For SiGe (zinc blende), the share of Si replaced by Sn is to be found at which the density comes to 3.86 g/cm³, with a tolerance of 0.07 g/cm³. The runs are done with PBE in Quantum ESPRESSO. No settings other than 0, 25, 50, 75 and 100 % are accessible for the runs.

At 100 %, a value of 5.28 g/cm³ is found in the first run. Too high a value was returned by the first run, made at an extreme setting. This left settings on a single side, of which 50 % was taken next. It gave 4.72 g/cm³. The value moved toward the target without reaching it. Going further, to 25 %, gives 4.31 g/cm³. The direction was right, but the step was too short. A run further on, at 0 %, gives 3.81 g/cm³. Since the tolerance is satisfied, the search stops at this point, after four runs. By interpolation between runs, the exact value of 3.86 g/cm³ corresponds to about 2.5 %.

The table below lists every run described above, in the order in which it was performed.

| share replaced (%) | density (g/cm³) |
|---|---|
| 100 | 5.28 |
| 50 | 4.72 |
| 25 | 4.31 |
| 0 | 3.81 |